From a set of 12 crystals that contain gallium, a crystal with a minimum optical phonon frequency of 150.0 cm⁻¹ (tolerance 6.0 cm⁻¹) is sought. The calculations are carried out with WC in GPAW 26.7.0, for one candidate at a time. The table below shows the volume per atom of each candidate, as obtained in earlier calculations.

| candidate | structure | volume per atom (Å³) |
|---|---|---|
| GaBP2 | P-4m2 | 15.74 |
| GaAlSb2 | P-4m2 | 28.81 |
| TiGa | P4/mmm | 15.23 |
| AlGaSbP | P3m1 | 24.61 |
| SrLiGaP2 | I-4m2 | 19.50 |
| GaBN2 | R3m | 8.83 |
| AlGaBiSb | P3m1 | 30.23 |
| Ga2AsP | R3m | 21.77 |
| Ga3AsP2 | P3m1 | 21.37 |
| Ga2Au | antifluorite | 19.02 |
| Ga5As4P | I-4 | 22.50 |
| CaGa2P2 | P6_3/mmc | 20.89 |

The search is guided by earlier results for crystals that contain gallium: in these, a larger volume per atom is mostly accompanied by a lower minimum optical phonon frequency.

Ga3AsP2 is taken as the starting candidate, and its minimum optical phonon frequency is found to be 59.6 cm⁻¹. With the value too low, GaBP2 is chosen next for its smaller volume per atom of 15.74 Å³. The calculation returns 159.2 cm⁻¹. Too high, so SrLiGaP2 is tried next, with a larger volume per atom of 19.50 Å³. Its result is 82.3 cm⁻¹. This lies below the target. With its smaller volume per atom of 19.02 Å³, Ga2Au is calculated next and gives 146.3 cm⁻¹. At 146.3 cm⁻¹, the result for Ga2Au meets the target, and the search concludes after four runs.